I want to find the biaxial strain in the (0001) plane at which V3Ga3N8 (P-6) has a volume per atom of 12.686 Å³, to within 0.030 Å³. The runs use PET-OMAD-S in UPET. For reference, the settings that can be run are -2, -1, 0, +1 and +2 %. Values in between cannot be computed directly.

First run: at 0 %, the value is 12.824 Å³.
The value so far is too high. Since stretching a crystal usually gives it more volume, the next run moves to −2 %, which gives 12.524 Å³.
Linearly, the last two runs point to about −0.9 %. The run at −1 %, as close as the settings allow, gives 12.672 Å³.
The result is within the tolerance, so no further runs are needed. The search took three runs in total.